Our search covers 13 crystals that contain silicon. The target is a maximum zone-centre phonon frequency without LO shift of 928.3 cm⁻¹ with a tolerance of 20.0 cm⁻¹. Each step is one calculation with MACE-MPA-0+D3(BJ) in MACE. We start from values found in earlier calculations. The following table gives the mean nearest-neighbour distance for each candidate.

<table>
<tr><th>candidate</th><th>structure</th><th>mean nearest-neighbour distance (Å)</th></tr>
<tr><td>SiPbAsP</td><td>R3m</td><td>2.38</td></tr>
<tr><td>ZrSi4GeO12</td><td>C2</td><td>1.66</td></tr>
<tr><td>La2SiGeO7</td><td>Cm</td><td>1.82</td></tr>
<tr><td>TiSiO4</td><td>Cmmm</td><td>1.82</td></tr>
<tr><td>MgAl2SiO6</td><td>P-6m2</td><td>1.80</td></tr>
<tr><td>Ag2HgSiTe4</td><td>I-42m</td><td>2.63</td></tr>
<tr><td>HfSiGe2O8</td><td>P3m1</td><td>1.70</td></tr>
<tr><td>ZrSiO4</td><td>I-4m2</td><td>1.84</td></tr>
<tr><td>Cd2SiSnO6</td><td>R3</td><td>1.93</td></tr>
<tr><td>Ca2SiGeN4</td><td>I-4</td><td>1.94</td></tr>
<tr><td>Si5PbN8</td><td>R-3m</td><td>1.86</td></tr>
<tr><td>Al2HgSiO6</td><td>P-3m1</td><td>1.86</td></tr>
<tr><td>Si2PbN4</td><td>Imma</td><td>1.89</td></tr>
</table>

Among crystals that contain silicon, a larger mean nearest-neighbour distance has mostly gone with a lower maximum zone-centre phonon frequency without LO shift in earlier results. This helps us decide which candidate to try. The first candidate is Si2PbN4, which gives 761.6 cm⁻¹. The result falls short of the target. So we look for a smaller mean nearest-neighbour distance and take ZrSi4GeO12, with 1.66 Å. Its result is 1072.7 cm⁻¹. A linear estimate from the last two results points to a mean nearest-neighbour distance of about 1.77 Å. Among the remaining crystals, MgAl2SiO6 is closest at 1.80 Å, and it yields 963.5 cm⁻¹. Too high. To bring the value down, we move to a larger mean nearest-neighbour distance. The next candidate is ZrSiO4 with 1.84 Å, and it gives 771.4 cm⁻¹. That is too low, so next we pick a crystal with a smaller mean nearest-neighbour distance: La2SiGeO7, at 1.82 Å. It gives 922.3 cm⁻¹. We stop at La2SiGeO7. Its value of 922.3 cm⁻¹ meets the target of 928.3 cm⁻¹, after five runs in total.